## Finding a target volume per atom among crystals of four elements

Target volume per atom: 31.0 Å³, within 0.8 Å³. Candidates: 9 crystals of four elements. Calculated one by one, PET-OMAD-S, UPET 0.3.1. Candidates and their mean atomic mass, known in advance:

```
candidate,mean atomic mass (u)
ZrNbCN (P4mm),52.5
YScAl2N4 (P2/m),30.5
TiTaSiGe (Cm),82.4
Sc4Ni3PdSb4 (P-43m),79.1
VMn4Cr2W (R-3m),69.8
HfVWC2 (R3m),87.5
CaAl2GaAs (P3m1),47.7
Ti2MoCN2 (I4/mmm),38.6
Cs2ScAsSe (P-6m2),92.9
```

For crystals of four elements, a higher mean atomic mass mostly goes with a larger volume per atom. That is from earlier results. We use it to pick the next candidate.

First calculation, Ti2MoCN2: 9.6 Å³. Too low a result points to a higher mean atomic mass, and HfVWC2, at 87.5 u, is calculated next, yielding 11.8 Å³. Under target, so higher mean atomic mass next. Candidate Cs2ScAsSe, mean atomic mass 92.9 u. Result: 39.4 Å³. Search stopped. The results so far and the search rule say the wanted crystal should have a mean atomic mass between 87.5 u and 92.9 u. No untried candidate falls in that range. Closest result: Cs2ScAsSe, with 39.4 Å³.